Finding the right share of Si replaced by Pb for a chosen lattice parameter b in Si3Ge4Sn (Amm2)

We look for the share of Si replaced by Pb that gives Si3Ge4Sn (Amm2) a lattice parameter b of 8.386 Å, within 0.040 Å. Each run is a PET-MAD-S 1.6 calculation in UPET 0.3.1. Runs were possible at a fixed set of settings only. These were 0, 33.3, 66.7 and 100 %.

A first calculation at 100 % gives 8.929 Å. With 66.7 %, the value is 8.597 Å. This setting comes next because the first run, at one end of the range, gave a value that was too high. Only one side was left to try. A straight line through the last two runs hits the target at about 46 %. The nearest available setting is 33.3 %. It gives 8.378 Å. The target is reached, and the search ends after three runs.